At which pressure does the mean nearest-neighbour distance of HfSeS (P-3m1) reach 2.5563 Å, to within 0.0020 Å? Calculations with PBE+D3(BJ) in VASP 6.6.1 are used to find out. Only the settings 0, 2, 4 and 8 GPa are available for calculation.

The search starts at 0 GPa. The result there is 2.6013 Å. The value so far is too high. Since pressure usually brings the atoms closer together, the next setting to try is 2 GPa, which gives 2.5884 Å. From the last two runs, a linear estimate places the target near 7.0 GPa. The run at 8 GPa, the nearest available, yields 2.5566 Å. That is close enough to the target to count, and the search ends here.